### Searching crystals of space group P6_3/mmc for a chosen minimum direct gap

Here we look for a crystal with a minimum direct gap of 4.2 eV, within 0.1 eV, among 16 crystals of space group P6_3/mmc. One candidate at a time is calculated with r2SCAN using GPAW. For the geometry, the structures were taken as relaxed earlier with rev-vdW-DF2.

We already know the mean atomic mass of all candidates. It is listed below.

```
candidate  mean atomic mass (u)
MoS2                         53
SiC                          20
GaP                          50
SnC                          65
BN                           12
SnTe                        123
WS2                          83
WSe2                        114
GaN                          42
GeC                          42
AlP                          29
H                             1
HfS2                         81
AlN                          20
MoSe2                        85
GaTe                         99
```

What do earlier results for crystals of space group P6_3/mmc tell us? Mostly, a higher mean atomic mass goes together with a smaller minimum direct gap, and we will let this guide the choice.

First on the list is SiC, which gives a minimum direct gap of 1.2 eV.

Because the result is too low, we choose H, whose mean atomic mass of 1 u is lower. Its result is 9.3 eV.

Next, we draw a straight line through the last two results. It meets the target near a mean atomic mass of 13 u, so we take BN, the closest remaining candidate at 12 u, and get 4.1 eV.

Here we have found the crystal we wanted, after three runs.